The question here is the biaxial strain in the (111) plane at which CaO (rock salt) attains an in-plane stress of -1.976 GPa, within 0.400 GPa, and it is answered by calculations with LDA in Quantum ESPRESSO. Runs could be performed at -1.6, -0.8, +0.8 and +1.6 % and at no other settings.

To begin with, a run at +1.6 % gives 3.987 GPa. The value so far was too high. Since more stretching needs more tensile stress, the next run moved to -0.8 %, which gave -2.152 GPa. That result is within the tolerance, and no further runs were needed. For exactly -1.976 GPa, interpolation between the runs suggests about -0.731 %.